Which pressure brings the lattice parameter a of Lu2Si2O7 (C2/m) to 6.7330 Å? We accept results within 0.0050 Å. Each run is done with UPET 0.3.1 at the PET-OMat-S level. The list of possible settings is fixed: 0, 4, 8, 12 and 16 GPa. Runs at other settings are not possible.

Starting point: 0 GPa. This gives 6.7695 Å. So far the result is too high. From physics, pressure usually shortens the lattice parameters. The next setting is chosen on the side this points to. 8 GPa gives 6.7026 Å.

A linear estimate from the last two points puts the target near 4.4 GPa. We run 4 GPa, the closest setting. It gives 6.7318 Å. That is within the tolerance of the target. The search ends here.